# Screening crystals that contain oxygen for a target band gap

The question is which of 16 crystals that contain oxygen has a band gap of 4.8 eV, within 0.3 eV. The band gap is calculated with HSE06 in the unnamed code, one candidate at a time. Before these calculations, the structures had been relaxed with a different method, r2SCAN. Here are the candidates with their mean atomic mass, which is known beforehand.

| candidate | structure | mean atomic mass (u) |
|---|---|---|
| Al2O3 | C2/m | 20.4 |
| Ba2HfTiO6 | P4/mmm | 59.7 |
| Ba3InO | Pm-3m | 108.6 |
| Lu2ScAlO6 | C2/m | 51.8 |
| ScNbO4 | I4_1/a | 33.6 |
| Sc2ZrPbO6 | R32 | 48.4 |
| ZrAl2PbO6 | R32 | 44.8 |
| KIO3 | P6_3 | 42.8 |
| La3NbO7 | Cmcm | 56.5 |
| SiO2 | P3_221 | 20.0 |
| Zr3O | P6_322 | 72.4 |
| Cu2O | Fd-3m | 47.7 |
| Ca2CuCl2O2 | I4/mmm | 35.2 |
| LiIO3 | P6_3 | 36.4 |
| CdCoO2 | P4/nmm | 50.8 |
| Ba2ZrHfO6 | P4/mmm | 64.0 |

Among crystals that contain oxygen, a higher mean atomic mass has mostly gone together with a smaller band gap in earlier results, and we can use that to pick candidates.

1. The calculation for ZrAl2PbO6, the first candidate, gives 3.2 eV.
2. That is too low, so the next candidate should have a lower mean atomic mass: ScNbO4, with 33.6 u. It gives 5.0 eV.

So this crystal is the one, found after two runs.